Among 13 crystals of three elements, one with a Debye temperature of 184.19 K, within 20.00 K, is wanted. The calculations are done with SevenNet-0 in SevenNet, candidate by candidate.

We start from the volume per atom of each candidate, which earlier calculations have already provided:

| candidate | structure | volume per atom (Å³) |
|---|---|---|
| Nb2SiS | Imm2 | 16.49 |
| Mg4Zn3O7 | R-3m | 9.88 |
| ZrHf5C2 | C2 | 18.91 |
| NbCr2C3 | P-3m1 | 9.44 |
| Hg2SeS | P-4m2 | 28.93 |
| NaInS | P4/mmm | 28.27 |
| ScIn3O6 | R-3 | 12.98 |
| CdCu3S4 | P3m1 | 19.40 |
| Fe2PdPt | Cmmm | 13.82 |
| Mg3Zn2O5 | C2/m | 9.85 |
| Ge2Se3S | C2 | 28.39 |
| Ca3SnS | Pm-3m | 29.69 |
| Zr2SN | R-3m | 15.35 |

In earlier results for crystals of three elements, the volume per atom and the Debye temperature mostly move in opposite directions, so a larger volume per atom points to a lower Debye temperature. This guides the choice.

The first candidate is Mg4Zn3O7, with a Debye temperature of 585.96 K.

That is too high. Moving to a larger volume per atom, we take Ge2Se3S, whose volume per atom is 28.39 Å³. Its result is 156.30 K.

The linear estimate from the last two results is a volume per atom of about 27.19 Å³. The closest remaining candidate is NaInS, with 28.27 Å³, and it yields 179.50 K.

The search ends here, as this crystal matches what we were looking for.